**Matching a target band gap within crystals of space group I4/mmm**

We search 11 crystals of space group I4/mmm for a band gap of 0.8 eV within 0.1 eV, computing one candidate at a time with PBEsol in FLEUR. Before these calculations, another method, HSE06, relaxed the structures.

The table below lists the mean atomic mass of every candidate, which is already known.

| candidate | mean atomic mass (u) |
|---|---|
| Ca4Bi2O | 85 |
| Ba2ZrO4 | 61 |
| Ba2HfSe2S2 | 96 |
| Bi2SO2 | 96 |
| ZrPb2O4 | 81 |
| Bi2TeO2 | 116 |
| Sr2SnO4 | 51 |
| Bi2SeO2 | 106 |
| Ca2SnO4 | 38 |
| Sr2SiO4 | 38 |
| Ca2ZrO4 | 34 |

For crystals of space group I4/mmm, previous calculations show that mean atomic mass and band gap mostly move in opposite directions. A higher mean atomic mass thus points to a smaller band gap, and we choose accordingly.

1. First you compute Bi2TeO2 and get 0.0 eV.
2. To raise the value, you take Ba2HfSe2S2, with a lower mean atomic mass (96 u), and obtain 0.6 eV.
3. A straight line through the last two results puts the target at a mean atomic mass of about 89 u. Of the candidates left, Ca4Bi2O comes nearest with 85 u, and it gives 0.8 eV.

That matches the target of 0.8 eV, and the search ends after three runs.